Question: at what pressure is the volume per atom of TiN (rock salt) equal to 9.424 Å³, within 0.007 Å³? Method: MEAM calculations with LAMMPS 22 Jul 2025. The choice is limited to 0, 1.5, 3 and 4.5 GPa, the only settings at which runs can be made.

We start at 1.5 GPa and get 9.470 Å³. The value is too high. Since pressure lowers the volume per atom, the next setting to try is 3 GPa, which gives 9.421 Å³. 9.421 Å³ at 3 GPa meets the target. In total we needed two runs.